At which pressure does the lattice parameter b of Na3Sb (Pmm2) reach 5.4114 Å, within 0.0100 Å? We answer this with r2SCAN calculations in VASP. We pick the answer from 0, 1, 2 and 4 GPa, because those are the only settings we can run.

At 2 GPa, the first calculation yields 5.2857 Å. So far the result is too low. We know that pressure usually shortens the lattice parameters, so the next run uses 1 GPa and gives 5.3515 Å. A straight line through the last two points meets the target at roughly 0.1 GPa. At 0 GPa, the nearest setting, we get 5.4089 Å. The result falls within the tolerance, and we stop after three runs.